# Biaxial strain in the (001) plane and the mean nearest-neighbour distance of WMoO6 (P4mm)

The aim was to find the biaxial strain in the (001) plane at which the mean nearest-neighbour distance of WMoO6 (P4mm) reached 1.797 Å, within 0.001 Å. Each run was a PET-MAD-S 1.6 calculation in UPET. The calculations could be set up only at the following settings: -1.5, -1, -0.5 and 0 %.

A first run was made at 0 %, giving 1.801 Å.

The value so far was too high. Since stretching a crystal usually moves its atoms apart, the next run used −1 %, which gave 1.793 Å.

The straight line through the two latest points met the target at about −0.50 %. At −0.5 %, the nearest available setting, the result was 1.797 Å.

That value was close enough to 1.797 Å, and the search stopped there, having taken three runs.